We search for the share of Zr replaced by Hf that brings the bulk modulus of ZrN (rock salt) to 288 GPa, with a tolerance of 1 GPa. Each run uses PBEsol in VASP. The choice of settings is limited to 0, 25, 50, 75 and 100 %.

The first run, at 50 %, gives 281 GPa. This is too low, and one run does not show which way to go. A second run at 100 % gives 294 GPa. A straight line through the last two runs reaches the target at about 77 %. The nearest available setting is 75 %, which gives 287 GPa. This falls within the tolerance. The search is complete after three runs.